## Control of volume per atom in Sr2HfTiO6 (Amm2) by strain along [100] under uniaxial stress

This section searches for the strain along [100] under uniaxial stress that gives Sr2HfTiO6 (Amm2) a volume per atom of 13.32 Å³, with a tolerance of 0.01 Å³. All runs use MACE-MPA-0, as implemented in MACE 0.3.16. Calculations are available only at -2.4, -1.2, 0, +1.2 and +2.4 %.

The search begins at -1.2 %, with a result of 13.37 Å³. The value so far is too high. Since stretching a crystal usually gives it more volume, the next setting is -2.4 %, which gives 13.32 Å³. This meets the target of 13.32 Å³ within the tolerance, and no further runs are needed.